The goal is a lattice parameter c of 6.4252 Å for CoIrRu (P3m1), give or take 0.0080 Å. The question is what pressure gets there. We use SevenNet-0 calculations in SevenNet 0.13.0 to find out. Runs were possible at a fixed set of settings only. These were 0, 3, 6 and 12 GPa.

A first calculation at 12 GPa gives 6.3393 Å. The search tries 6 GPa next and gets 6.4239 Å. The reason for this choice is simple. The value was too low, and pressure usually shortens the lattice parameters. The target is reached, and the search ends after two runs.